**Finding the share of Zr replaced by Sc that gives ZrRu (CsCl type) a wanted linear thermal expansion coefficient at 300 K**

Here we search for the share of Zr replaced by Sc that gives ZrRu (CsCl type) a linear thermal expansion coefficient at 300 K of 7.51 ×10⁻⁶/K, within 0.10 ×10⁻⁶/K, using PET-OMAD-S in UPET. Keep in mind that runs can be done at 0, 25, 50, 75 and 100 % and nowhere in between.

The search begins at 75 %, which gives 8.94 ×10⁻⁶/K. The result lies above the target. A second run at 25 % shows which way to go: it gives 7.53 ×10⁻⁶/K. This meets the target of 7.51 ×10⁻⁶/K: 25 % gives 7.53 ×10⁻⁶/K, and the search ends after two runs.